At which volume per atom does the pressure of Ni (bcc) reach 8 GPa, within 1 GPa? BLYP calculations in the unnamed plane-wave code answer this. Runs are possible at 10.57, 11.029, 11.489 and 11.948 Å³, and at no other setting.

We start at 10.57 Å³ and obtain 17 GPa. The current result is too high. We use the fact that a smaller volume means a higher pressure and choose 11.489 Å³ as the next setting. This run gives 0 GPa. The last two runs, joined by a straight line, reach the target near 11.06 Å³. The run at 11.029 Å³, the nearest setting, returns 8 GPa. We accept this result, since it falls within the tolerance around the target 8 GPa. The search ends after three runs.